A lattice parameter a of 5.06 Å, within 0.10 Å, is to be found among 13 crystals with the rock-salt structure. Calculations with r2SCAN+rVV10 in VASP are carried out for one candidate at a time. The following table gives the mean atomic mass of the candidates, which is available before any calculation is made.

\begin{tabular}{lr}
\hline
candidate & mean atomic mass (u) \\
\hline
MgTe & 76.0 \\
YbTe & 150.3 \\
LiF & 13.0 \\
VO & 33.5 \\
LaSe & 108.9 \\
SrTe & 107.6 \\
AlN & 20.5 \\
LuS & 103.5 \\
NbN & 53.5 \\
NbP & 61.9 \\
LaBi & 173.9 \\
SnSe & 98.8 \\
YBi & 148.9 \\
\hline
\end{tabular}

The selection makes use of the observation, from earlier results for crystals with the rock-salt structure, that a higher mean atomic mass is mostly accompanied by a larger lattice parameter a. The first candidate is VO, for which a lattice parameter a of 4.16 Å is obtained. Since the value falls short of the target, a candidate with a higher mean atomic mass is chosen, namely MgTe (76.0 u). The calculation yields 5.93 Å. A straight line through the last two results places the target at a mean atomic mass of about 55.1 u. Of the candidates left, NbN comes nearest, with 53.5 u, and it gives 4.40 Å. A linear estimate from the last two results puts the target at a mean atomic mass of about 63.2 u. The closest remaining candidate is NbP (61.9 u), for which 5.07 Å is obtained. The target of 5.06 Å is met within the tolerance, and the search among the crystals ends here.